## Which of the crystals of space group Pm has the wanted minimum direct gap

Task: among 10 crystals of space group Pm, identify one whose minimum direct gap is 1.734 eV to within 0.050 eV. The minimum direct gap is obtained with PBE calculations in Quantum ESPRESSO 7.5, one crystal at a time. The mean atomic mass, already known for each candidate, is listed below.

| candidate | mean atomic mass (u) |
|---|---|
| AlGa5As5P | 65.1 |
| Zn8Te3Se3S2 | 75.4 |
| Ga3BSb4N8 | 51.2 |
| ScGa2InN4 | 44.4 |
| Y3AlGa3InN8 | 45.6 |
| Sc3Al3In2N8 | 34.8 |
| Cd4TeSe2S | 95.9 |
| Sc2AlGaIn2N6 | 41.7 |
| Na2BiH2I | 64.0 |
| Al4SbAs2P | 51.3 |

For crystals of space group Pm, earlier results show the minimum direct gap is mostly smaller where the mean atomic mass is higher. That points the way. We begin with ScGa2InN4, which gives 1.452 eV. Since the value falls short of the target, we choose a lower mean atomic mass: Sc3Al3In2N8 (34.8 u), which gives 1.755 eV. The target of 1.734 eV is met by Sc3Al3In2N8 (1.755 eV), after two runs.